Determination of the pressure yielding a specified basal-plane product of resistivity and mean free path for NbN (WC type)

The question is at which pressure the basal-plane product of resistivity and mean free path of NbN (WC type) comes to 48.53 ×10⁻¹⁶ Ω m², within 0.10 ×10⁻¹⁶ Ω m². It was answered by calculations with AM05 using VASP. No settings other than 0, 1.5, 3 and 4.5 GPa can be used in the calculations.

A first run was made at 0 GPa and gave 50.52 ×10⁻¹⁶ Ω m². Since the first run, at the outermost setting, gave too high a value, only one direction was left open. Accordingly, 3 GPa was examined next, and 49.12 ×10⁻¹⁶ Ω m² was obtained. By a linear estimate, the target is reached at about 4.3 GPa. The run at the nearest setting, 4.5 GPa, yielded 48.51 ×10⁻¹⁶ Ω m². This lies within the tolerance, and the search was ended after three runs.